For ZrHfO4 (P-4m2), we vary the biaxial strain in the (001) plane and calculate the mean nearest-neighbour distance with PBE in VASP until it meets 2.101 Å, within 0.001 Å. Our setup supports runs at 0, +1, +2 and +3 % only.

The search begins at 0 %, with a result of 2.072 Å. Because stretching a crystal usually moves its atoms apart, a result that is too low points to +1 % as the next setting. That run gives 2.081 Å. From a linear estimate on the last two points, the target lies at about +3.2 %. The run at the nearest setting, +3 %, gives 2.101 Å. The target of 2.101 Å is met within the tolerance, so no further run is needed.

The following table collects every run from this report in the order of execution.

```
strain (%)  mean nearest-neighbour distance (Å)
0                                         2.072
1                                         2.081
3                                         2.101
```